# The minimum direct gap of crystals that contain phosphorus and the search for a target value

Goal: a minimum direct gap of 0.964 eV ± 0.040 eV among 10 crystals that contain phosphorus. Candidates are calculated one by one (r2SCAN, GPAW). The crystal structures were relaxed beforehand with rev-vdW-DF2. The mean atomic mass, already known, is listed for each candidate:

```json
[
  {"candidate": "B6PN5 (R32)", "mean atomic mass (u)": 13.8},
  {"candidate": "B6PN5 (P-62m)", "mean atomic mass (u)": 13.8},
  {"candidate": "AgPO3 (R3m)", "mean atomic mass (u)": 37.4},
  {"candidate": "GaBP2 (P-6m2)", "mean atomic mass (u)": 35.6},
  {"candidate": "LiPO2 (P4mm)", "mean atomic mass (u)": 17.5},
  {"candidate": "GaP (P6_3/mmc)", "mean atomic mass (u)": 50.3},
  {"candidate": "NiPS3 (C2/m)", "mean atomic mass (u)": 37.2},
  {"candidate": "In2PI (P-6m2)", "mean atomic mass (u)": 96.9},
  {"candidate": "BP (Fmm2)", "mean atomic mass (u)": 20.9},
  {"candidate": "Ga2PBr (P-6m2)", "mean atomic mass (u)": 62.6}
]
```

The choice is guided by earlier results for crystals that contain phosphorus: a higher mean atomic mass mostly means a smaller minimum direct gap.

1. The first candidate is B6PN5 (P-62m), with a minimum direct gap of 1.481 eV.
2. Above the target, so a higher mean atomic mass is needed: NiPS3, at 37.2 u, gives 1.631 eV.
3. NiPS3 moves away from the target, so mean atomic mass is not the only factor. Continuing. To come down, the search turns to a higher mean atomic mass: Ga2PBr (mean atomic mass 62.6 u) yields 1.103 eV.
4. The result is too high. In2PI, with the higher mean atomic mass of 96.9 u, follows and gives 0.968 eV.

This matches 0.964 eV within the tolerance, so this crystal is the one looked for.